I ask at which share of Nb replaced by W the mean nearest-neighbour distance of Nb (bcc) reaches 2.76 Å, within 0.01 Å, and answer it with PBE calculations in GPAW. I can only run calculations at the following settings: 0, 25, 50, 75 and 100 %.

I start at 50 % and obtain 2.80 Å. That is too high, and one run does not show which way to go, so I make a second run at 25 %. It gives 2.83 Å. A straight line through the last two runs reaches the target at about 83 %. The nearest setting available is 75 %, which gives 2.78 Å. Drawing a straight line through the two latest results, I expect the target at roughly 95 %. The nearest setting I can use is 100 %. It gives 2.76 Å. With this value inside the tolerance, the search is complete after four runs.